## Dependence of the density of CoNi2WO6 (R3) on the pressure

For CoNi2WO6 (R3), the pressure is varied until the calculated density equals 7.346 g/cm³ within 0.020 g/cm³. All runs use PBE in GPAW 26.7.0. Calculations are available only at the settings 0, 2, 4, 6 and 8 GPa.

Starting at 0 GPa, the calculation produces 7.240 g/cm³. At this stage the value was too low. It is known that pressure raises the density. The search therefore turned to 2 GPa, and the result was 7.333 g/cm³. The result falls within the tolerance, which ends the search after two runs.